Searching crystals that contain tantalum for a given minimum direct gap

The question here is which of 11 crystals that contain tantalum has a minimum direct gap of 1.8 eV, within 0.1 eV. We calculate the minimum direct gap one candidate at a time with LDA (VWN) in FLEUR MaX-R8.1. One thing to keep in mind is that the structures were relaxed with PBEsol before these calculations were done.

The mean atomic mass is known for each crystal on the list:

```
candidate              mean atomic mass (u)
Ta2Cd2O7 (Fd-3m)                       63.5
TaCoSn (half-Heusler)                 119.5
ScTaO4 (P-4m2)                         48.3
LaTaO4 (P-4m2)                         64.0
LiTaTe2 (P6_3/mmc)                    110.8
TaInO4 (P2/c)                          60.0
NaTaN2 (R-3m)                          58.0
TaAgO3 (R-3c)                          67.4
Ta2Hg2O7 (Fd-3m)                       79.6
TaAlO4 (P-4m2)                         45.3
Sr2TaGaO6 (I4/m)                       52.2
```

Earlier results give a useful rule for crystals that contain tantalum: where the mean atomic mass is higher, the minimum direct gap is mostly smaller. We let this guide the choice. We start with LiTaTe2, and its minimum direct gap comes out as 1.0 eV. This is below the target. The next crystal is Ta2Hg2O7, whose mean atomic mass of 79.6 u is lower. It gives 1.0 eV. With the value below the target, TaInO4 is tried next for its lower mean atomic mass of 60.0 u. The result is 3.7 eV. A straight line through the two latest results crosses the target at a mean atomic mass of about 73.8 u. So we pick TaAgO3, with 67.4 u, and get 1.8 eV. So this crystal is the one we wanted, and we are done.